### Screening crystals that contain titanium for a target Young's modulus

Which of these 9 crystals that contain titanium has a Young's modulus of 121.37 GPa, within 6.00 GPa? We calculate the Young's modulus one candidate at a time, using PET-OMat-S in UPET.

The candidates and their formation energy, as found in earlier calculations, are as follows.

```
candidate   structure  formation energy (eV/atom)
TiCuAg2          P3m1                      0.0694
ZrTiAs2         P-6m2                     -1.0191
TiV3Co4Si4         Pm                     -0.6495
Zr2Ti3N5         Immm                     -1.7456
HfTiRu4Si4     P4/mmm                     -0.6120
TiPbN2           R-3m                     -0.4266
Ti2CoSi         F-43m                     -0.3694
TiNb3Co8         P3m1                     -0.1919
Ti2CoCuSn2       P3m1                     -0.2817
```

Guide for the choice: among crystals that contain titanium, a higher formation energy has mostly come with a lower Young's modulus in earlier results. Run 1 is TiCuAg2. The Young's modulus comes out at 66.43 GPa. Too low. We choose Ti2CoCuSn2, with a lower formation energy of -0.2817 eV/atom. It gives 113.51 GPa. The last two results, on a straight line, point to a formation energy of about -0.3403 eV/atom. Ti2CoSi (-0.3694 eV/atom) is nearest and gives 124.00 GPa. This crystal fits the target 121.37 GPa. The search ends here, after three runs.